Among 11 crystals of space group I4/mmm, a crystal with a volume per atom of 11.0 Å³, within 0.2 Å³, is sought. Each volume per atom comes from a PBE+U calculation in VASP 6.6.1, done one candidate after another. The mean atomic mass of each candidate is already known and is listed below.

| candidate | mean atomic mass (u) |
|---|---|
| Rb2KMnF6 | 38 |
| SrEr2Fe2O7 | 54 |
| Sr2Nd2Mn3O10 | 46 |
| Ba5ScMn2O10 | 56 |
| Sr3Li2V4O13 | 31 |
| Li2LaV2O7 | 31 |
| Rb2FeAgF6 | 45 |
| La2CuO4 | 58 |
| SrTa2Ni2O7 | 57 |
| Li2V2CdO7 | 28 |
| Sr3Mn2O7 | 40 |

For crystals of space group I4/mmm, earlier results indicate that the volume per atom is mostly larger where the mean atomic mass is higher, which informs the choice of candidate. Ba5ScMn2O10 is the first candidate. Its volume per atom is 16.1 Å³. Li2LaV2O7 follows, as its mean atomic mass of 31 u is lower and the last result was too high. The result is 10.9 Å³. Here the result falls within the tolerance, identifying this crystal as the one looked for.